Using PET-OMat-S in UPET, I searched for the share of Cl replaced by Br at which ScAlCl6 (R-3) has a mean nearest-neighbour distance of 2.5000 Å, within 0.0090 Å. The available runs are at 0, 33.3, 66.7, 83.3 and 100 %, and computing at any other setting was not possible.

At 66.7 %, the first calculation comes out at 2.4685 Å.

Since the value is too low and a single point gives no direction, I tried 83.3 % next, which gives 2.4941 Å. This one is within tolerance: 2.4941 Å at 83.3 %. That makes two runs in all.